For K3Cr2AgO8 (P-3m1), the task is to find the share of K replaced by Rb at which the lattice parameter a comes to 5.94 Å, give or take 0.01 Å. The runs were done with vdW-DF-cx in SIESTA. One thing to be aware of is that the setting cannot be varied freely. Runs are possible at 0, 33.3, 66.7 and 100 % and at no other values.

The first run, at 33.3 %, gives 5.88 Å. That is too low, and one run alone does not tell which way to go, so the second run is at 66.7 %. It gives 5.90 Å. The direction was right and the step too small, so the next run goes further, to 100 %, with the result 5.94 Å. This is close enough to the target of 5.94 Å, and the search ends after three runs.